### Matching a required effective hole mass within crystals that contain zirconium

This memo records a search among 12 crystals that contain zirconium for an effective hole mass of 0.977 mₑ within 0.060 mₑ, calculating one candidate at a time with PBEsol in VASP. Structural relaxation was done separately, with PBE, prior to these calculations.

Candidate band gaps from earlier calculations are tabulated below.

\begin{tabular}{lr}
\hline
candidate & band gap (eV) \\
\hline
Zr3Hf3Ge2O16 (C2) & 4.090 \\
ZrHfTi2O8 (Imm2) & 2.244 \\
Ba2ZrTiO6 (P4/mmm) & 2.139 \\
Y2ZrHgO6 (P2\_1/c) & 2.326 \\
ZrHf3O8 (P2/m) & 3.638 \\
Zr3Si3N8 (C2) & 1.571 \\
Zr3HfS8 (I-42m) & 0.886 \\
Ba3ZrSnPbO9 (Amm2) & 0.726 \\
Zr3Ge3N8 (C2) & 1.595 \\
Lu4ZrSe4O4 (C2/m) & 0.571 \\
Zr3GeO8 (P-4m2) & 0.962 \\
Zr2HfGeO8 (Imm2) & 2.030 \\
\hline
\end{tabular}

Earlier results for crystals that contain zirconium show that a larger band gap mostly goes with a larger effective hole mass. This guides the choice among crystals that contain zirconium.

1. Starting with ZrHf3O8, the calculated effective hole mass is 1.997 mₑ.
2. To bring the value down, a crystal with a smaller band gap is taken: Zr3Ge3N8, at 1.595 eV. Its result is 0.942 mₑ.

This is the crystal sought, and the search ends.